## Search over strain along [110] under uniaxial stress for a target mean nearest-neighbour distance in TiCo4W (F-43m)

The aim is to find the strain along [110] under uniaxial stress for which TiCo4W (F-43m) has a mean nearest-neighbour distance of 2.4628 Å, with a tolerance of 0.0030 Å. Each run is a calculation with PBE in VASP. Keep in mind that runs exist for -3, -2, -1 and 0 % only.

The first run, at -3 %, gives 2.4291 Å. The value so far is too low. Since stretching a crystal usually moves its atoms apart, the next run moves to -2 %, which gives 2.4427 Å.

The last step went the right way but not far enough, so the next run is at -1 %, further on. It gives 2.4567 Å. That moved in the right direction but fell short, so we go on to 0 % and get 2.4710 Å. The target of 2.4628 Å lies between the results for -1 % and 0 %, two neighbouring settings, and neither comes close enough. The best available is -1 % at 2.4567 Å. Interpolating linearly between them puts the target at roughly -0.6 %.